# Tuning the volume per atom of Cu2HgSnTe4 (Fmm2) by share of Cu replaced by Ag

Calculations with PBEsol in GPAW 26.7.0 are used to find the share of Cu replaced by Ag at which Cu2HgSnTe4 (Fmm2) attains a volume per atom of 31.02 Å³, to within 0.20 Å³. Runs can be carried out at 0, 25, 50, 75 and 100 %, and at no other setting.

The search begins at 100 %, where the result is 32.75 Å³. The value from the first run, made at the end of the available range, is too high. The search accordingly moves to the settings that remain on one side, beginning with 75 %, which gives 31.88 Å³. The last two runs, joined by a straight line, point to roughly 50 %. At 50 %, the closest setting that can be used, the result is 31.04 Å³. This value lies within the tolerance of the target, so the search stops here.

In the order in which they were performed, the runs are as follows.

```
share replaced (%)  volume per atom (Å³)
100                                32.75
75                                 31.88
50                                 31.04
```